### Search among crystals that contain indium for a chosen band gap

Among 10 crystals that contain indium, one is sought whose band gap lies within 0.070 eV of 0.453 eV. Candidates are calculated one after the other, using mBJ in VASP. The crystal structures had been relaxed with PBE before these calculations.

Each candidate is listed below with its mean atomic mass, which is already known.

| candidate | structure | mean atomic mass (u) |
|---|---|---|
| AlIn2SbAs2 | Imm2 | 88.04 |
| Sc5InN6 | C2/m | 35.30 |
| ZnIn6SnN8 | P3m1 | 61.57 |
| GaIn5As5P | Cm | 87.45 |
| Y2ScInN4 | I4/mmm | 49.20 |
| GaInSb2 | P3m1 | 107.02 |
| YSc2InN4 | I4/mmm | 43.71 |
| AlGaIn2N4 | P3m1 | 47.80 |
| AlGaIn2S6 | Cm | 51.87 |
| ScInO3 | P6_3/mmc | 41.55 |

Within crystals that contain indium, the band gap is mostly smaller where the mean atomic mass is higher. Earlier results show this trend. It guides which candidate comes next. Starting with AlGaIn2N4 gives 1.541 eV. Too high. ZnIn6SnN8 is chosen next for its higher mean atomic mass of 61.57 u. The result is 0.411 eV. This crystal is the one sought. The search ends.